The task is to find the share of O replaced by N that gives LaScSi2O7 (C2) a distance to the site's neighbours of 1.683 Å, to within 0.003 Å. The distance to the site's neighbours is calculated with MACE-MPA-0 in MACE 0.3.16. Runs are possible at 0, 4.76, 7.14 and 14.29 % and at no other setting.

The search starts at 4.76 %, where the value is 1.674 Å. With the value below the target, a probe at 7.14 % follows. It returns 1.684 Å. This lies within the tolerance. The search ends here.